For Si (diamond), we look for the biaxial strain in the (111) plane that brings the maximum zone-centre phonon frequency without LO shift to 476.09 cm⁻¹, allowing a deviation of 2.00 cm⁻¹, and we do so by running spline MEAM calculations in LAMMPS 22 Jul 2025. In answering this, we are restricted to the settings at which a run can be made, namely -2.4, -1.2, 0, +1.2 and +2.4 %.

At 0 %, the first calculation gives a value of 491.89 cm⁻¹. The value is above the target, but from one run alone we cannot tell in which direction to go. A second run at -2.4 % gives 519.10 cm⁻¹. A straight line through the last two runs reaches the target at about +1.4 %. The nearest available setting is +1.2 %, which gives 483.71 cm⁻¹. A linear estimate from the last two runs places the target near +2.0 %. The nearest setting we can use is +2.4 %, and there the calculation gives 476.29 cm⁻¹. This meets the target of 476.09 cm⁻¹ within the tolerance, which brings the search to an end.